The task: find the biaxial strain in the (001) plane at which the volume per atom of GaInTeSe (Ima2) comes to 26.3 Å³, within 0.1 Å³. The runs use PBEsol in VASP. Each run must use one of the listed settings. These are -1, 0, +1 and +2 %.

We start at 0 %. The result is 26.6 Å³.
Our value is too high. Because stretching a crystal usually gives it more volume, the search moves toward -1 %. That run gives 26.3 Å³.
Close enough. The target of 26.3 Å³ is reached, and the search ends after two runs.